The mean nearest-neighbour distance of Sc2InN3 (Immm) depends on the biaxial strain in the (001) plane. We look for the setting that gives 2.234 Å, within 0.003 Å. Each run uses PET-OMAD-S in UPET. We can run the calculation only at -2.4, -1.2, 0, +1.2 and +2.4 %.

We start at -2.4 %. The result is 2.194 Å. Our current result is too low. Because stretching a crystal usually moves its atoms apart, we choose -1.2 % next. That run gives 2.208 Å. We draw a straight line through the last two results. It hits the target near +1.0 %. We run at +1.2 %, the closest setting, and get 2.232 Å. That is close enough to 2.234 Å, and we stop here after three runs.